Among 10 crystals that contain yttrium, a crystal with a Drude plasma energy of 2.76 eV within 0.10 eV is sought. The Drude plasma energy is obtained for one candidate after another from PBEsol calculations in the unnamed code. The candidates and their Fermi velocity, as obtained in earlier calculations, are listed in the table below.

```
candidate          mean Fermi velocity (×10⁵ m/s)
YSi2 (I4/mmm)                               7.329
YInCu2 (Heusler)                            6.844
YSe (rock salt)                             8.503
YB2 (P6/mmm)                                5.992
YAl3 (Cu3Au type)                           7.886
YTe (WC type)                               2.726
YSi2 (R-3m)                                 5.573
Y2Si (R-3m)                                 2.477
YNiC2 (Amm2)                                3.581
YC2 (I4/mmm)                                9.397
```

Within crystals that contain yttrium, earlier results show a higher Drude plasma energy for most of those with a higher Fermi velocity. This serves as a guide in choosing among the candidates.

The first candidate is YSe, whose Drude plasma energy comes out as 6.53 eV. Since the result exceeds the target, the next candidate should have a lower Fermi velocity. This is YTe (2.726 ×10⁵ m/s), which gives 3.63 eV. The result lies above the target, so Y2Si is taken next because of its lower Fermi velocity of 2.477 ×10⁵ m/s. It gives 2.79 eV. This crystal matches the target of 2.76 eV within the tolerance. The search ends after three runs.